**Target density of states near the Fermi level among crystals that contain cobalt**

We screen 14 crystals that contain cobalt for a density of states near the Fermi level of 0.61 states/eV per atom, within 0.03 states/eV per atom, calculating one candidate after another with LDA in the unnamed plane-wave code.

From earlier calculations, the candidates have the following mean nearest-neighbour distances.

| candidate | structure | mean nearest-neighbour distance (Å) |
|---|---|---|
| Co2RuSi6 | P-3m1 | 2.2712 |
| CoPd2W2Si4 | P3m1 | 2.3710 |
| Co3PdSi4 | R3 | 2.3123 |
| Co3PtSi4 | R3 | 2.3213 |
| Co2Pd2SiGe | P-6m2 | 2.4085 |
| Al3Co | P4/mmm | 2.4944 |
| ScV2CoH6 | Amm2 | 1.6881 |
| Fe5Co4Ni | P4/mmm | 2.3912 |
| CoNiGe2 | Pmc2_1 | 2.2898 |
| AlCo2Mo | Heusler | 2.4934 |
| Co5Pd2Pt | P3m1 | 2.4584 |
| Al2CoNi | P4/mmm | 2.4315 |
| TiCoNiSi6 | I4mm | 2.3180 |
| Mn4Co3Ni | P4/mmm | 2.4126 |

In crystals that contain cobalt, earlier results link a larger mean nearest-neighbour distance mostly to a higher density of states near the Fermi level. This trend guides which candidate comes next. We start with Mn4Co3Ni, which gives 1.05 states/eV per atom. Too high, so we move to a smaller mean nearest-neighbour distance: Co2RuSi6, with 2.2712 Å, gives 0.34 states/eV per atom. The last two results, joined by a straight line, point to a mean nearest-neighbour distance of about 2.3250 Å. The nearest candidate left is Co3PtSi4 (2.3213 Å), which gives 0.41 states/eV per atom. The result is too low. Next is Co2Pd2SiGe, whose mean nearest-neighbour distance is larger (2.4085 Å), giving 0.70 states/eV per atom. A straight line through the last two points meets the target at a mean nearest-neighbour distance of about 2.3814 Å, so Fe5Co4Ni (2.3912 Å) is next. It gives 1.05 states/eV per atom. The rule of thumb fails for Fe5Co4Ni, whose result moved away from the target. So the mean nearest-neighbour distance alone does not determine the outcome. The search continues. Since the value exceeds the target, CoPd2W2Si4 follows, with a smaller mean nearest-neighbour distance (2.3710 Å) and a result of 0.59 states/eV per atom. With the target of 0.61 states/eV per atom met within tolerance, this crystal ends the search. In total, six runs were made.